Of 13 crystals of space group Pm, one with a minimum direct gap of 0.9 eV, within 0.1 eV, is sought. Each candidate is calculated in turn with HSE06@PBE in GPAW. All structures were first relaxed with rev-vdW-DF2.

The table gives the known mean atomic mass of each candidate.

| candidate | mean atomic mass (u) |
|---|---|
| Ge8Te2Se3S3 | 73.08 |
| SnPb7Se6S2 | 131.69 |
| MgSnO2 | 43.75 |
| Mg2CdSnO4 | 42.97 |
| WSiAs2O8 | 40.81 |
| CdSnO2 | 65.78 |
| Mo4Te3Se5 | 96.79 |
| ZrPtSe3S | 92.55 |
| W2Mo2TeSe7 | 103.33 |
| Pb4Te2SeS | 149.38 |
| Mo4TeSe4S3 | 76.96 |
| WMo3Te5S3 | 100.49 |
| Ge2Pb2TeSe3 | 115.52 |

The choice is guided by earlier results for crystals of space group Pm, in which those with a higher mean atomic mass mostly have a smaller minimum direct gap.

The first candidate is W2Mo2TeSe7. Its minimum direct gap: 1.7 eV.

Above the target, so the choice moves to a higher mean atomic mass. SnPb7Se6S2 (131.69 u) gives 0.5 eV.

The linear estimate for the mean atomic mass is about 122.24 u, and of the remaining candidates Ge2Pb2TeSe3 comes nearest, with 115.52 u. It gives 0.9 eV.

The result matches the target 0.9 eV, so this is the crystal looked for. The search stops after three runs.